Tuning the minimum direct gap of SrCaPCl (P4/mmm) through the thickness of a film with (110) faces

We look for the thickness of a film with (110) faces that brings the minimum direct gap of SrCaPCl (P4/mmm) to 1.51 eV (tolerance 0.03 eV), calculating with HSE06 in VASP 6.6.1. Before the calculations, each structure was relaxed with r2SCAN. Keep in mind that runs are restricted to 6.1, 9.1, 12.1 and 15.2 Å.

A first run at 9.1 Å comes out at 1.65 eV.
That is too high. One run alone does not tell which way to go, so the next is at 15.2 Å. It gives 1.38 eV.
Now the target is bracketed by 9.1 Å and 15.2 Å. A run at 12.1 Å gives 1.51 eV.
That meets the target. At 12.1 Å, the value is 1.51 eV, and the search took three runs.